Which of 11 films that contain germanium has an ionisation energy of 8.034 eV, within 0.100 eV? The ionisation energy is calculated with PBEsol in Quantum ESPRESSO, one candidate at a time.

Table: mean nearest-neighbour distance for each candidate, taken from earlier calculations.

```json
[
  {"candidate": "GeTe(11-20)", "crystal structure": "R3m", "film": "10.4 Å", "mean nearest-neighbour distance (Å)": 2.7221},
  {"candidate": "Sc2GeTe2Se2(010)", "crystal structure": "Imm2", "film": "5.7 Å", "mean nearest-neighbour distance (Å)": 2.6546},
  {"candidate": "Si2GeC(010)", "crystal structure": "Cm", "film": "8.5 Å", "mean nearest-neighbour distance (Å)": 1.9876},
  {"candidate": "SiGeO4(100)", "crystal structure": "Pmn2_1", "film": "5.6 Å", "mean nearest-neighbour distance (Å)": 1.7164},
  {"candidate": "GePb4Te4Se(11-20)", "crystal structure": "R3m", "film": "8.8 Å", "mean nearest-neighbour distance (Å)": 2.9023},
  {"candidate": "Si4GeC(110)", "crystal structure": "P-1", "film": "13.8 Å", "mean nearest-neighbour distance (Å)": 2.0055},
  {"candidate": "Ge2N2O(010)", "crystal structure": "Cmc2_1", "film": "11.6 Å", "mean nearest-neighbour distance (Å)": 1.7772},
  {"candidate": "Sc2CuGeN4(11-20)", "crystal structure": "P-6m2", "film": "6.8 Å", "mean nearest-neighbour distance (Å)": 1.9034},
  {"candidate": "GeSnPbC(11-20)", "crystal structure": "P3m1", "film": "8.1 Å", "mean nearest-neighbour distance (Å)": 2.2898},
  {"candidate": "ZrGeO4(100)", "crystal structure": "Cmmm", "film": "13.1 Å", "mean nearest-neighbour distance (Å)": 1.9093},
  {"candidate": "Ge2SiN4(010)", "crystal structure": "P2_1/m", "film": "7.6 Å", "mean nearest-neighbour distance (Å)": 1.7415}
]
```

Guide for the search: in earlier results for films that contain germanium, a larger mean nearest-neighbour distance mostly came with a lower ionisation energy. For the first candidate, GeSnPbC(11-20), the result is 4.523 eV. This is too low, so the next candidate has a smaller mean nearest-neighbour distance: SiGeO4(100), at 1.7164 Å. It gives 8.077 eV. That meets the tolerance. The search ends here after two runs.